A screen of crystals that contain bismuth by formation energy

Out of 11 crystals that contain bismuth, which one has a formation energy of -2.9990 eV/atom (within 0.1000 eV/atom)? To find out, we calculated the formation energy for the candidates one after the other, using LAK in VASP 6.6.1. We already have the mean atomic mass for all candidates. It is given in the following table.

```
candidate             mean atomic mass (u)
BiPSe4 (Cmcm)                        92.64
LaAl2BiO6 (P4/mmm)                   49.78
InBiN2 (P4/mmm)                      87.95
ScPb2BiO6 (Amm2)                     76.43
Sr2TaBiO6 (R-3)                      66.12
SnPbBiSbCl2O4 (Amm2)                 79.15
K2Ca2BiAs (P4mm)                     73.71
SrBi2O6 (P-31m)                      66.84
Ru4BiP (P4mm)                       107.37
NbBi (I4_1md)                       150.94
Ca2BiSbO6 (C2/m)                     50.69
```

For crystals that contain bismuth, a higher mean atomic mass usually goes along with a higher formation energy, based on earlier results. This helped us choose the next candidate.

For NbBi, our first candidate, we get a formation energy of 0.3962 eV/atom. Since this is too high, the next candidate should have a lower mean atomic mass. We chose ScPb2BiO6 (76.43 u) and got -1.8611 eV/atom. The value is above the target, so we picked Ca2BiSbO6, which has a lower mean atomic mass (50.69 u). Its result is -2.3085 eV/atom. The result is too high. LaAl2BiO6, with a mean atomic mass of 49.78 u, is a candidate with a lower mean atomic mass, and it gives -2.9512 eV/atom. That is close enough, so this is the one.